Which strain along [110] under uniaxial stress gives Cu2S (P4_32_12) the uniaxial stress we want

The question is at which strain along [110] under uniaxial stress the uniaxial stress of Cu2S (P4_32_12) reaches −0.39 GPa, within 0.08 GPa. I answered it with r2SCAN+D3(BJ)-ATM calculations in the unnamed code. The runs are limited to -1, -0.5, +0.5 and +1 %.

Starting at +1 %, I got 0.78 GPa. Right now the value is too high. Since more stretching needs more tensile stress, I moved to +0.5 %. The value there is 0.38 GPa.

Drawing a straight line through the last two points puts the target near −0.46 %. The nearest setting I can use is −0.5 %. It gives −0.38 GPa. That result meets the target within the tolerance. No further runs are needed.

Here are all the runs, in the order I made them.

| strain (%) | uniaxial stress (GPa) |
|---|---|
| 1 | 0.78 |
| 0.5 | 0.38 |
| −0.5 | −0.38 |